Which share of Be replaced by Al gives BeRh (CsCl type) the Grüneisen parameter we want?

At which share of Be replaced by Al does the Grüneisen parameter of BeRh (CsCl type) reach 1.811, to within 0.006? Calculations with PBEsol in VASP can answer that. The calculations can only be run at a fixed set of settings: 0, 33.3, 66.7 and 100 %.

A first calculation is made at 0 %. It returns 1.795. A shortfall at the very edge of the range tells us where not to look. The search therefore continues on the one remaining side with 33.3 %, which returns 1.810. That meets the target within the tolerance, so no further runs are needed.